**Dependence of the lattice parameter b of Ta2S5 (C2/m) on the pressure**

This section determines the pressure that brings the lattice parameter b of Ta2S5 (C2/m) to 4.663 Å, to within 0.002 Å, using PBEsol as implemented in GPAW. Calculations are available only at the settings 0, 0.5, 1 and 2 GPa.

At 0 GPa, the first calculation yields 4.659 Å. The result of the first run, made at an end of the range, is too low. Only settings on one side are left, and 0.5 GPa comes next, giving 4.663 Å. Since this value is within the tolerance of the target value, no further runs are needed.